A wanted Debye temperature and where to find it among crystals of space group R3m that contain nitrogen

The question is which of 11 crystals of space group R3m that contain nitrogen has a Debye temperature of 875.14 K within 20.00 K. To answer it, we calculate the Debye temperature with PET-MAD-S 1.6 in UPET, taking the candidates one by one. Each candidate's volume per atom is already available from earlier calculations, and the table below sets these values out.

```
candidate  volume per atom (Å³)
ScAl2GaN4                   9.3
HfNb2V2N5                  10.2
TiTaNb2N4                  10.5
TaNb3VN5                   10.4
HfMoCN                     11.1
Tl3S3N                     24.5
GaB4N5                      6.9
ZrMoCN                     11.3
ZnSiN2                     10.4
Mg2AuN                     14.3
TiMoCN                     10.0
```

Since earlier results for crystals of space group R3m that contain nitrogen mostly pair a larger volume per atom with a lower Debye temperature, we can use the volume per atom to steer the search among these candidates.

1. We start with TaNb3VN5, whose Debye temperature comes out as 468.76 K.
2. Since the value is too low, the search turns to a smaller volume per atom, choosing ScAl2GaN4 (9.3 Å³). It gives 883.02 K.

With this result inside the tolerance, we have found the crystal we were looking for.